Among 11 crystals that contain sulfur, one with a mean nearest-neighbour distance of 2.561 Å is sought. The tolerance is 0.020 Å. Calculations use PBE in the unnamed code and cover one candidate per run. The following table gives each candidate with its mean atomic mass, known beforehand.

```
candidate    structure  mean atomic mass (u)
Y3Au3Se4S2          R3                   103
Lu3Sc5S          P-62m                    87
Ge3PbTe2SeS         Pm                    99
Zr2Ge2SO          P4mm                    63
Li4Ge2Se5S          P1                    50
Zn4Cd4Te7S          Cm                   102
CdHgS2           P-4m2                    94
Te2SO9            Cmmm                    36
PtWSe2S2          Imm2                   100
MgHfCu2S4        P-3m1                    57
Ga3InS6             R3                    52
```

Guide for the search: earlier results for crystals that contain sulfur. In these, the mean nearest-neighbour distance is mostly larger where the mean atomic mass is higher. Ga3InS6 is calculated first. It gives 2.429 Å. Since the value is too low, Zr2Ge2SO follows. Its mean atomic mass of 63 u is higher. The calculation gives 2.540 Å. Too low. The next pick is CdHgS2, whose mean atomic mass is higher, at 94 u. It gives 2.574 Å. Its value meets the target of 2.561 Å within the tolerance. The search stops with this crystal.